Candidates from 10 crystals that contain indium are calculated one by one with AM05 in VASP until one has an effective hole mass of 0.7 mₑ within 0.1 mₑ. All crystal structures were relaxed beforehand with PBEsol. From earlier calculations, the candidates have the following band gaps.

```
candidate,band gap (eV)
ScInSi2O7 (C2/c),3.65
Al2InN3 (P6_3mc),1.33
AlGa2In3P6 (C2),1.26
AlInB2P4 (Amm2),0.33
Ga4InAs2P3 (R3m),0.82
AlGa2InO6 (R3),2.73
Ga3In2P5 (R3m),0.85
ScInSi2O7 (C2/m),3.66
Al4GaIn3O12 (R3),2.74
YScGaInN4 (R3m),0.93
```

Among crystals that contain indium, a larger band gap has mostly gone with a larger effective hole mass in earlier results. The choice is guided by this. The search begins with AlInB2P4, with an effective hole mass of 0.3 mₑ. Since the result is too low, we turn to a larger band gap and take Ga4InAs2P3 (0.82 eV). It gives 0.1 mₑ. The result for Ga4InAs2P3 moved away from the target, against the rule of thumb, so the band gap is not all that counts. The search continues. Since the result is too low, we turn to a larger band gap and take Al2InN3 (1.33 eV). It gives 0.7 mₑ. The search therefore ends here, with this crystal as the one sought.